Screening crystals that contain mercury by their bulk modulus

Suppose we want a crystal with a bulk modulus of 48.9 GPa, give or take 2.0 GPa, among 9 crystals that contain mercury. We calculate the bulk modulus of the candidates one by one with PET-MAD-S 1.6, using UPET. Before starting, it helps to look at the volume per atom of the candidates, which earlier calculations have already provided.

| candidate | volume per atom (Å³) |
|---|---|
| CuHg (CsCl type) | 16.2 |
| Zn2HgSn3P6 (P-4m2) | 23.6 |
| MgZn5Hg2Te8 (P3m1) | 30.8 |
| Mg2ZnCd2HgTe6 (C2) | 33.5 |
| Cd2HgSe3 (P3m1) | 29.2 |
| CdHg2Se3 (P3m1) | 29.5 |
| MgHg3SeS3 (Pm) | 26.1 |
| Cd4Hg3Te6Se (R3m) | 34.4 |
| ScAuHg2 (Heusler) | 19.9 |

Among crystals that contain mercury, earlier results show that the bulk modulus is mostly lower when the volume per atom is larger. This guided which candidate we tried. We begin the search with CuHg and obtain a bulk modulus of 101.1 GPa. The result is above the target. Following the rule of thumb, we turn to a larger volume per atom and try MgZn5Hg2Te8 (30.8 Å³), which gives 42.9 GPa. The last two results define a straight line, which meets the target at a volume per atom of about 29.3 Å³. Of the remaining candidates, Cd2HgSe3 with 29.2 Å³ is nearest to this, and it gives 47.6 GPa. This is the crystal we were looking for, so the search ends here after three runs.